Our question concerns W4Se7S (P3m1): which strain along [11-20] under uniaxial stress yields a mean nearest-neighbour distance of 2.4930 Å within 0.0007 Å? We proceed by running GFN1-xTB calculations in tblite 0.8.0. Since calculations could be done at -3, -2, -1 and 0 % only, the question must be answered among these values.

At 0 %, the starting point, the result is 2.5029 Å.

Because stretching a crystal usually moves its atoms apart and the current value is too high, the search moves to -2 %. The result there is 2.4931 Å. That is close enough to 2.4930 Å, and the search stops after two runs.